**How the biaxial strain in the (10-10) plane must be set to reach the wanted band gap in Mg2TiSiO6 (R3)**

Task: determine the biaxial strain in the (10-10) plane for which the band gap of Mg2TiSiO6 (R3) equals 3.342 eV to within 0.005 eV, using LDA calculations in SIESTA. Before these calculations, the structures were relaxed with r2SCAN. The runs are restricted to -1.6, -0.8, 0, +0.8 and +1.6 %, and no other settings are available.

We start at +1.6 % and obtain 3.298 eV. Since the first run was already at an end of the range and came out too low, all remaining settings lie on one side. 0 % is next and gives 3.374 eV. A linear estimate from the last two runs puts the target near +0.67 %. We take the closest setting, +0.8 %, and obtain 3.340 eV. This is within the tolerance of the target, so the search ends here.

Below is a summary of every run, listed in the order in which it was done.

| strain (%) | band gap (eV) |
|---|---|
| 1.6 | 3.298 |
| 0 | 3.374 |
| 0.8 | 3.340 |